## Which biaxial strain in the (110) plane gives GaCuS2 (I-42d) the wanted mean nearest-neighbour distance

Finding the biaxial strain in the (110) plane at which the mean nearest-neighbour distance of GaCuS2 (I-42d) is 2.259 Å, within 0.002 Å, took several HSE06 calculations in VASP, which I describe below. Bear in mind that the calculations can be set up at -3.6, -2.4, -1.2 and 0 % and at no other settings.

At 0 %, the first calculation came out at 2.298 Å. Since the value was too high and stretching a crystal usually moves its atoms apart, the sensible next step was −2.4 %. It gave 2.272 Å. A straight line through the last two runs reaches the target at about −3.6 %, and the nearest setting available is −3.6 %, which gave 2.260 Å. This run, at −3.6 %, gave 2.260 Å, which is close enough to 2.259 Å, and so three runs were enough.